### Finding the pressure that gives WMoO6 (P4mm) the wanted volume per atom

The aim was to find the pressure at which WMoO6 (P4mm) has a volume per atom of 14.386 Å³, to within 0.020 Å³, using SevenNet-0 calculations in SevenNet. Calculations are available only at 0, 1.5, 3 and 4.5 GPa, so the answer is limited to these settings.

The first run, at 4.5 GPa, gives 14.147 Å³.
Given that pressure lowers the volume per atom, a value that is too low points toward 3 GPa, and the run there gave 14.262 Å³.
A straight line through the last two runs reaches the target at about 1.4 GPa. The nearest available setting is 1.5 GPa, which gives 14.389 Å³.
The target, 14.386 Å³, is thus reached within the tolerance after three runs, and the search ends.